## Dependence of the strain normal to the plane of La2Se2S (P-6m2) on biaxial strain in the (10-10) plane

At what biaxial strain in the (10-10) plane does the strain normal to the plane of La2Se2S (P-6m2) equal 1.0 % to within 0.3 %? This is determined by r2SCAN calculations in VASP 6.6.1. The set of permitted settings is restricted to -2.4, -1.2, +1.2 and +2.4 %.

The search begins at +1.2 %, where the value obtained is -1.3 %. The setting -1.2 % is chosen next, since the value so far is too low and a crystal that is stretched in a plane usually gets thinner across it. The calculation at -1.2 % gives 1.2 %. The tolerance is met, and no further runs are needed. The search took two runs. Exact 1.0 %: about -1.01 %, by interpolation between runs.